The aim was to find the biaxial strain in the (001) plane that brings the volume per atom of InCuAu (Cmcm) to 16.78 Å³, within 0.03 Å³. The calculations used PET-MAD-S 1.6 in UPET 0.3.1. The calculations are limited to -2, -1, 0, +1 and +2 %.

The initial run at 0 % resulted in 17.09 Å³. So far the result is too high. It is known that stretching a crystal usually gives it more volume. The search therefore moves to -1 %. There the value is 16.94 Å³. The last two runs define a straight line that meets the target at roughly -2.1 %. The nearest setting we could use was -2 %, and it gave 16.79 Å³. This meets the tolerance. In total, the search required three runs.